### Locating a chosen density among crystals of space group Fmmm

Which of 10 crystals of space group Fmmm has a density of 8.085 g/cm³, within 0.200 g/cm³? To find out, the density is calculated with PBE in VASP for one candidate at a time. Already available for all candidates is the mean atomic mass, listed in the following table.

| candidate | mean atomic mass (u) |
|---|---|
| NbFeB | 53.2 |
| TiTa2Al9 | 54.4 |
| Hf3TiSi2Ge2 | 98.1 |
| CoPdB | 58.7 |
| FeNiB | 41.8 |
| TaAlN2O | 50.4 |
| TaReB | 126.0 |
| SrCo2CO | 46.7 |
| SiGeO4 | 27.5 |
| Mn | 54.9 |

Previous results for crystals of space group Fmmm indicate that a higher mean atomic mass mostly comes with a higher density. Candidates are chosen with this in mind.

For Hf3TiSi2Ge2, the first candidate, the calculation gives 9.194 g/cm³.

Above the target as it is, this result calls for a crystal with a lower mean atomic mass. The choice falls on CoPdB, with 58.7 u, which gives 9.308 g/cm³.

Here the rule of thumb fails, as the value for CoPdB has moved away from the target. Other factors besides the mean atomic mass must play a part, and further candidates are needed. Being too high, the value points to a lower mean atomic mass. Accordingly, TaAlN2O (50.4 u) is calculated next, giving 6.837 g/cm³.

A linear estimate from the two latest results places the target near a mean atomic mass of 54.6 u. Among the remaining candidates, TiTa2Al9 (54.4 u) is closest, and its result is 5.665 g/cm³.

Contrary to the rule of thumb, TiTa2Al9 lies further from the target than the previous candidate. The mean atomic mass alone does not decide the outcome, and the search goes on. With the last value too low, Mn is taken next, as its mean atomic mass (54.9 u) is higher. The calculation yields 8.135 g/cm³.

The crystal sought is therefore this one, found within the tolerance of the target after five runs.